### A target effective electron mass among crystals of three elements

Calculations with r2SCAN in the unnamed plane-wave code are made, candidate by candidate, to find which of 13 crystals of three elements reaches an effective electron mass of 0.568 mₑ within 0.020 mₑ. The geometries used here were obtained from an earlier relaxation with PBE. Values of band gap from earlier calculations are available for all candidates. They are given below.

| candidate | band gap (eV) |
|---|---|
| ScGa5N6 (P3m1) | 2.268 |
| Si3Ge3N8 (Cc) | 3.587 |
| Sc3In2N5 (C2/m) | 1.997 |
| GaPO4 (P3_121) | 5.062 |
| Cd5Te4Se (R3m) | 0.785 |
| MgZnO2 (Pmn2_1) | 2.293 |
| Rb5LiS6 (Amm2) | 1.680 |
| AuAsO2 (R-3m) | 0.417 |
| ZrTi3O8 (C222) | 2.623 |
| SnPb6Se7 (I4/mmm) | 0.391 |
| Si6SnC7 (R3m) | 1.093 |
| MgCd5O6 (P3m1) | 0.352 |
| Ge2SnN4 (R3m) | 1.081 |

The choice is guided by earlier results for crystals of three elements, in which a larger band gap mostly came with a larger effective electron mass.

For ZrTi3O8, the first candidate, an effective electron mass of 0.735 mₑ is obtained. With the result too high, Sc3In2N5 is calculated next, as its band gap of 1.997 eV is smaller. The value obtained is 0.577 mₑ. The target of 0.568 mₑ is met, so this is the crystal that was looked for.